**Matching a wanted density of states near the Fermi level within crystals of two elements**

Target: a density of states near the Fermi level of 0.52 states/eV per atom within 0.03 states/eV per atom, among 13 crystals of two elements. Each candidate is calculated in turn with r2SCAN+SOC in VASP. All calculations use structures relaxed earlier with PBE.

Each candidate's mean atomic mass is known beforehand and listed below.

| candidate | mean atomic mass (u) |
|---|---|
| NbN (rock salt) | 53.5 |
| PdPb2 (I4/mcm) | 173.6 |
| HfN (WC type) | 96.2 |
| Ge7Sn (Pmm2) | 78.4 |
| GeSn (Fmmm) | 95.7 |
| Ge5Pb (P3m1) | 95.1 |
| NbN (NiAs type) | 53.5 |
| Ge7Pb (P3m1) | 89.5 |
| Sn3Sb5 (P4mm) | 120.6 |
| Ge5Sn (P3m1) | 80.3 |
| NbN (WC type) | 53.5 |
| HfN (wurtzite) | 96.2 |
| WC (zinc blende) | 97.9 |

For crystals of two elements, earlier results link a higher mean atomic mass mostly to a higher density of states near the Fermi level. The search uses this to choose candidates.

The first candidate is Sn3Sb5, with a density of states near the Fermi level of 0.24 states/eV per atom. The result is too low, so PdPb2 follows, with a higher mean atomic mass of 173.6 u. It yields 0.51 states/eV per atom. This crystal meets the target 0.52 states/eV per atom within the tolerance and ends the search after two runs.